Screening crystals that contain sodium by band gap

Which of 11 crystals that contain sodium has a band gap of 4.104 eV, to within 0.200 eV? We calculate the band gap one candidate at a time with HSE06@PBE in GPAW. Before these calculations, all structures had been relaxed with PBEsol.

We already know the mean atomic mass of all candidates. It is listed here.

```
candidate       structure  mean atomic mass (u)
NaF             rock salt                    21
NaRePb2O6           Fm-3m                    72
NaNb2AgO6              R3                    41
Na5Br2Cl3            C2/m                    38
Na3Lu2YS6            C2/m                    58
Na2HF              P4/mmm                    16
Cs4NaLiSb2Cl12     I4/mmm                    62
NaLuO2               R-3m                    57
Na5Li3F8           I4/mmm                    18
Na2LiAlH6           Fm-3m                     9
NaCl            rock salt                    29
```

Earlier work on crystals that contain sodium shows that their band gaps mostly fall as their mean atomic masses grow, so the mean atomic mass of a candidate is a fair guide to its band gap.

First we calculate Na3Lu2YS6 and obtain 3.304 eV. We need a higher value, so we choose NaLuO2 with its lower mean atomic mass of 57 u. It gives 3.338 eV. That falls short. A crystal with a lower mean atomic mass is next, namely NaNb2AgO6 at 41 u, giving 3.965 eV. This is the crystal we were after, which ends the search after three runs.